This page records a search for the pressure at which the minimum direct gap of LiBr (rock salt) comes to 5.97 eV, with a tolerance of 0.02 eV. All runs use PBEsol in ABINIT. Any answer must be taken from the settings that can actually be run, which are 0, 5, 10, 15 and 20 GPa.

The search begins with a run at 0 GPa, giving 4.99 eV. With the first run at the end of the available range and its result too low, the search can only move one way. Next is 10 GPa, which gives 5.97 eV. That is close enough to the target of 5.97 eV, and the search stops after two runs.